Finding the pressure at which Bi (R-3m) reaches a target Young's modulus

We sought the pressure at which the Young's modulus of Bi (R-3m) reaches 60.07 GPa, within 1.00 GPa, using PBEsol calculations in VASP. Only the settings 0, 1, 2 and 4 GPa are accessible in the present set of runs.

At 0 GPa, the initial calculation yields 38.93 GPa.

2 GPa was tried next, because the first run, made at the end of the range of settings, gave a value that was too low and left candidates on one side only. It gave 51.56 GPa.

At 4 GPa, the setting closest to the linear estimate of 3.3 GPa, the result is 59.45 GPa.

This lies within the tolerance, and the search for 60.07 GPa ended after three runs.

For completeness, the table below gives every run described above in chronological order.

| pressure (GPa) | Young's modulus (GPa) |
|---|---|
| 0 | 38.93 |
| 2 | 51.56 |
| 4 | 59.45 |